We search among 11 films that contain tellurium for one with an ionisation energy of 6.03 eV within 0.07 eV, computing one candidate at a time with PBEsol in SIESTA. We take the crystal structures as relaxed with PBE and do not relax them again. The following table gives the band gap of the candidates, as obtained in earlier calculations.

```
candidate	crystal structure	film	band gap (eV)
BeTe(11-20)	wurtzite	4.0 Å	2.92
Ca4TeCI2(010)	C2/m	10.4 Å	0.72
Mg4TeSe3(11-20)	R3m	10.8 Å	2.22
PtBiTe(001)	P2_13	6.8 Å	0.28
LaSbTe(100)	P4/nmm	8.8 Å	0.18
ZnCd4Te5(100)	Imm2	9.2 Å	1.56
Ge2SnTe2Se(11-20)	P3m1	6.3 Å	0.66
MgZn4Te4Se(100)	Imm2	6.5 Å	1.62
In2TeS(100)	Pmn2_1	6.4 Å	0.41
Zn4CdTeS4(010)	R3m	4.0 Å	2.82
Ge2TeS(010)	Cm	4.0 Å	1.01
```

Earlier results for films that contain tellurium show that those with a larger band gap mostly have a higher ionisation energy. This guides the choice of the next candidate.

1. The search opens with ZnCd4Te5(100). Its ionisation energy is 5.30 eV.
2. Too low. Next comes Mg4TeSe3(11-20), with a larger band gap of 2.22 eV. We obtain 5.59 eV.
3. Since the result is too low, we go to a larger band gap: Zn4CdTeS4(010), at 2.82 eV, gives 6.01 eV.

With its value inside the tolerance around the target of 6.03 eV, this crystal completes the search after three runs.